The target is a Drude plasma energy of 5.3 eV for HfC (rock salt), with a tolerance of 0.2 eV. We vary the share of Hf replaced by Nb and calculate each setting with PBEsol in VASP. Only the settings 0, 33.3, 66.7 and 100 % can be computed, and the search is restricted to these values.

Our starting point is 0 %, which gives 3.5 eV. Because the first run already sat at the end of the range and came out too low, every remaining setting lies on one side of it. We therefore continued with 33.3 % and obtained 5.3 eV. Since this is within the tolerance, we stop here.